# Finding a crystal with a chosen mean nearest-neighbour distance among crystals of space group I-42d

Which of 10 crystals of space group I-42d had a mean nearest-neighbour distance of 2.4882 Å, within 0.0300 Å? To find out, we calculated the mean nearest-neighbour distance of one candidate at a time, using WC in SIESTA. The table below lists the mean atomic mass of each candidate, which was already known before the search.

```
candidate  mean atomic mass (u)
ZnSiP2                       39
MgGeAs2                      62
La4Sn2Pb                    143
AgGaS2                       60
CuInS2                       61
CdCN2                        38
MgSiAs2                      51
GaAgTe2                     108
InAgS2                       72
CaGeN2                       35
```

We used a trend seen in earlier results for crystals of space group I-42d: those with a higher mean atomic mass mostly had a larger mean nearest-neighbour distance. This guided which candidate we picked. Our first calculation was for AgGaS2, which gave 2.3574 Å. The result was below the target. We therefore picked InAgS2, with a higher mean atomic mass of 72 u, and got 2.5010 Å. This was the crystal we had been looking for, so the search stopped here.